# The share of Br replaced by Cl at which Sc2PBr3 (P4/mmm) has the wanted lattice parameter c

The question is which share of Br replaced by Cl gives Sc2PBr3 (P4/mmm) a lattice parameter c of 5.0125 Å, to within 0.0010 Å. I answered it with PBE calculations in VASP. Runs are only available at 0, 33.3, 66.7 and 100 %.

Starting at 66.7 %: 5.0153 Å. That is too high, and one run doesn't tell which way to go, so I tried 0 %: 5.3217 Å. Wrong way. Going to the other side, 100 % gives 5.0121 Å. That is within the tolerance, so the search stops here. An interpolation between the runs puts exactly 5.0125 Å at about 95.8 %.